At which share of Cu replaced by Pd does Zr3Cu4Si2 (P-62m) reach a formation energy of -0.786 eV/atom, within 0.020 eV/atom? This is determined by calculations with PBEsol in VASP. The data set contains runs at 0, 25, 50, 75 and 100 % and at no other settings.

Starting value: -0.633 eV/atom at 25 %. This is too high. A single run does not show which direction lowers the value, so a second run is made at 0 %. It gives -0.578 eV/atom. From the last two points, a straight line predicts the target at about 95 %. Running at 100 %, the nearest available value, gives -0.885 eV/atom. A linear estimate based on the last two runs gives 68 %. The closest available setting is 75 %. It yields -0.866 eV/atom. The target lies between the results at 25 % and 75 %. The next run, at 50 %, gives -0.773 eV/atom. This value meets the target within the tolerance, and the search is finished after five runs. An exact value of -0.786 eV/atom corresponds, by interpolation, to about 53.5 %.